This section determines, by PBEsol calculations in GPAW, the biaxial strain in the (010) plane for which the in-plane stress of Ge3PbSe4 (Cm) is -1.074 GPa, within 0.200 GPa. The admissible settings for a run are limited to -2, -1, +1 and +2 %.

Starting at +1 %, the calculation gives 0.872 GPa.

At this stage the result was too high. It is known that more stretching needs more tensile stress. Accordingly, the search moved to -1 %, where the calculated value was -0.996 GPa. This satisfies the tolerance. In total the search comprised two runs.